**NaC (I4_1/acd): setting the minimum direct gap by way of the biaxial strain in the (001) plane**

We want the biaxial strain in the (001) plane at which NaC (I4_1/acd) has a minimum direct gap of 6.498 eV, give or take 0.007 eV. To find it we run GLLB-SC calculations with GPAW. All crystal structures had been relaxed with PBE before these calculations were run. Keep in mind, though, that runs are possible at 0, +0.75, +1.5 and +2.25 % and nowhere in between.

The first run is at +1.5 %, and it comes out at 6.596 eV.
That's above the target. Since one run can't tell us the direction, we add a run at +0.75 %, which gives 6.549 eV.
Following a straight line through the last two results lands us near -0.06 %. Running at the closest setting, 0 %, we get 6.502 eV.
So we have hit the target of 6.498 eV within the tolerance, and it took three runs in total.